# Selection among crystals that contain zinc of a crystal with a prescribed volume per atom

The following question is considered: which of 11 crystals that contain zinc has a volume per atom of 18.10 Å³, within 0.50 Å³? The volume per atom is obtained with TM in VASP 6.6.1, one candidate after another.

The mean atomic mass of each candidate is already known and is listed in the table below.

\begin{tabular}{lr}
\hline
candidate & mean atomic mass (u) \\
\hline
TiZnGaIr (F-43m) & 94 \\
Mg3ZnTe4 (P-43m) & 81 \\
ZnO (rock salt) & 41 \\
ZnSe (rock salt) & 72 \\
ZnS (rock salt) & 49 \\
ZnHgSe2 (P-4m2) & 106 \\
ZnTe (rock salt) & 96 \\
Zn2GaCuS4 (I-42m) & 49 \\
ZnGeP2 (I-42d) & 50 \\
ZnTe (zinc blende) & 96 \\
Zn3PbTe4 (Pm-3m) & 114 \\
\hline
\end{tabular}

The selection makes use of the observation, from earlier results for crystals that contain zinc, that a higher mean atomic mass is mostly accompanied by a larger volume per atom. The calculation is first performed for ZnHgSe2, yielding a volume per atom of 25.64 Å³. A crystal with a lower mean atomic mass is needed because the last value is too high. The choice falls on ZnSe (mean atomic mass 72 u), which gives 18.35 Å³. This crystal meets the target of 18.10 Å³ within the tolerance and is thus the one that was sought. The search required two runs.